Searching crystals of two elements for a target refractive index

This search looks among 13 crystals of two elements for one whose refractive index equals 2.94, within 0.06. Candidates are calculated one after the other with r2SCAN+D3(BJ) in the unnamed code.

The table below lists the minimum direct gap of each candidate, taken from earlier calculations.

| candidate | structure | minimum direct gap (eV) |
|---|---|---|
| GeO2 | P3_121 | 4.295 |
| TiO2 | P4_2/mnm | 2.228 |
| SiO2 | rutile | 6.636 |
| WS2 | R3m | 1.978 |
| GaP | zinc blende | 2.480 |
| SrO2 | Cmcm | 3.374 |
| GeSe2 | I-42d | 2.214 |
| CdP2 | Pna2_1 | 1.964 |
| SiO2 | C222_1 | 6.400 |
| CdCl2 | R-3m | 4.376 |
| SnO2 | Pbcn | 2.163 |
| ZrO2 | I4_1/amd | 4.718 |
| In2O3 | R-3c | 1.884 |

The choice of candidates is guided by earlier results for crystals of two elements: there, a larger minimum direct gap mostly comes with a lower refractive index.

The first calculation is for SiO2 (rutile). Its refractive index comes out as 1.80. To bring the value up, the next candidate should have a smaller minimum direct gap. The choice is SrO2, at 3.374 eV, which gives 1.64. The value for SrO2 went in the wrong direction, despite what the minimum direct gap suggested. The minimum direct gap alone does not fix the result, so the search carries on. To bring the value up, the next candidate should have a smaller minimum direct gap. The choice is CdP2, at 1.964 eV, which gives 2.96. This crystal is the one that was looked for, so the search ends here.